### How the pressure controls the band gap of HfGeO4 (P-4m2)

For HfGeO4 (P-4m2), the band gap depends on the pressure. The aim is a band gap of 1.134 eV, within 0.020 eV. We calculate it with PBE in Quantum ESPRESSO. Runs are possible at 0, 4, 8 and 16 GPa, and at no other setting.

The first run, at 4 GPa, gives 1.089 eV. This is too low. One run does not show which way to go. A second run is therefore made at 0 GPa. It gives 1.000 eV.

The last step went the wrong way. The next run is at 16 GPa, on the other side. It gives 1.336 eV. The last two runs define a straight line. It meets the target at roughly 6.4 GPa. The closest setting available is 8 GPa, with a result of 1.175 eV. Neither 4 GPa nor 8 GPa gives a result within the tolerance, although the target of 1.134 eV lies between them. No other setting lies in between. The closest result is 1.175 eV, from 8 GPa. A straight line between the two points meets the target near 6.1 GPa.